### ScBiTe2S (single layer): mean nearest-neighbour distance against biaxial strain in its plane

For ScBiTe2S (single layer), the mean nearest-neighbour distance depends on the biaxial strain in its plane. This search finds the biaxial strain in its plane that gives a mean nearest-neighbour distance of 2.906 Å, within 0.002 Å. The calculations are done with r2SCAN in GPAW. Only the settings 0, +1, +2 and +3 % are available for runs.

At 0 %, the first run gives 2.895 Å.

The value so far is too low. Since stretching a crystal usually moves its atoms apart, the next setting is taken from the side this points to. That setting is +1 %. It gives 2.906 Å. The result matches the target of 2.906 Å within the tolerance. No further runs are needed.